Among 11 crystals that contain oxygen, a crystal with a mean nearest-neighbour distance of 1.9177 Å, within 0.0100 Å, was sought. Candidates were calculated one after another using vdW-DF-C09 in SIESTA 5.4.2.

Each candidate is listed below with its mean atomic mass, which was known before the search.

```
candidate	structure	mean atomic mass (u)
KTaO3	R3m	53.61
CaFeCO2	P4/mmm	27.99
GeSnO2	I4mm	55.83
Cd2SO	P4/mmm	68.22
Mg2GeO4	spinel	26.46
NbV2RuO8	C2/m	35.32
Zn2CdSnO4	Pm	53.23
AlGaO3	Cm	28.94
Ba2SnO4	I4/mmm	65.34
SrCaZnWO6	Pc	47.29
La2MoO6	P-31m	52.20
```

Among crystals that contain oxygen, a higher mean atomic mass had mostly gone with a larger mean nearest-neighbour distance in earlier results, and the choice was guided by this.

The first candidate was Mg2GeO4, with a mean nearest-neighbour distance of 1.8891 Å. Being too low, the value called for a crystal with a higher mean atomic mass. AlGaO3, at 28.94 u, was chosen and gave 1.8394 Å. Contrary to the rule of thumb, AlGaO3 moved the result away from the target. This showed that mean atomic mass alone did not decide the outcome, and the search went on. Since the last result fell short of the target, NbV2RuO8 was tried next, as its mean atomic mass of 35.32 u was higher. It gave 1.9183 Å. The tolerance was met with this crystal, and the search ended.